For FeCoNi (Imm2), the thickness of a film with (010) faces giving a density of states near the Fermi level of 1.260 states/eV per atom, within 0.020 states/eV per atom, was sought. The runs used PBE in VASP. The crystal structures had been relaxed with PBEsol before these calculations. Runs were available for 3.5, 5.3, 7 and 8.8 Å, and only for these.

At 7 Å, the starting point, the result was 1.176 states/eV per atom.

The first value fell short of the target, and a second run at 8.8 Å was needed to find the direction. It gave 1.174 states/eV per atom.

Going the other way, the next run at 5.3 Å gave 1.248 states/eV per atom.

This was within the tolerance, and the search ended after three runs.